### A search among gallium vacancies for a chosen defect formation energy

Among 11 gallium vacancies, which one has a defect formation energy of 2.7 eV to within 0.2 eV? We calculate the defect formation energy with MACE-MPA-0 in MACE 0.3.16, taking one candidate at a time. We begin from the outward shift of the neighbours of the candidates, taken from earlier calculations and given in the table that follows.

```
candidate     crystal structure                                                     defect  mean outward shift of neighbours (Å)
Ga3In4Sb3As4                 Cm                 Ga vacancy (site 2 of 3), cell of 27 atoms                                 −0.23
Al3Ga3Fe2                  P2/m                 Ga vacancy (site 1 of 3), cell of 31 atoms                                  0.04
Sc2GaN3                    P3m1                 Ga vacancy (site 1 of 2), cell of 35 atoms                                  0.57
MgAlGaO4                    R3m                               Ga vacancy, cell of 27 atoms                                  0.20
Sc3AlGa2N6                   Cm                 Ga vacancy (site 2 of 2), cell of 35 atoms                                  0.23
MgGa2O4                  spinel                               Ga vacancy, cell of 27 atoms                                  0.20
Al5GaN6                    P3m1                               Ga vacancy, cell of 47 atoms                                  0.15
GaInSbAs                   P3m1                Ga vacancy (next to 4 As), cell of 35 atoms                                 −0.07
NbVGa6                     C2/m  Ga vacancy (next to 8 Ga, 2 Nb and 2 V), cell of 23 atoms                                 −0.04
Ga5InN6                      R3                 Ga vacancy (site 2 of 3), cell of 23 atoms                                  0.27
Ga4InP5                     R3m                 Ga vacancy (site 3 of 4), cell of 29 atoms                                 −0.11
```

We know from earlier results that, within gallium vacancies, a larger outward shift of the neighbours usually comes with a higher defect formation energy, and we let this guide the choice.

1. The first candidate is the Ga vacancy in MgGa2O4. Its defect formation energy is 9.2 eV.
2. We are above the target, so a crystal with a smaller outward shift of the neighbours comes next. For the Ga vacancy in Ga3In4Sb3As4, with −0.23 Å, the value is 1.6 eV.
3. Drawing a straight line through the last two results, we expect the target near an outward shift of the neighbours of −0.17 Å. The closest remaining candidate is the Ga vacancy in Ga4InP5 (−0.11 Å), which yields 3.0 eV.

The search ends here without a match. Taken together, the results so far and the rule that guided the search place the wanted crystal at an outward shift of the neighbours between −0.23 Å and −0.11 Å. However, none of the candidates still untried falls in that interval. The nearest result came from the Ga vacancy in Ga4InP5, with 3.0 eV.